Which strain along [110] under uniaxial stress brings the mean nearest-neighbour distance of Si (diamond) to 2.3319 Å, within 0.0010 Å? The answer is sought with LDA in GPAW. Calculations are available only at the following settings: -2.4, -1.2, 0, +1.2 and +2.4 %.

A first calculation at +2.4 % yields 2.3420 Å. The value so far is too high. Since stretching a crystal usually moves its atoms apart, the next run moves to 0 %, which gives 2.3410 Å. The last step went the right way but not far enough, so -1.2 % comes next. It gives 2.3314 Å. The result is close enough to the target of 2.3319 Å, and the search stops here. Interpolating between the runs puts the exact value of 2.3319 Å at about -1.14 %.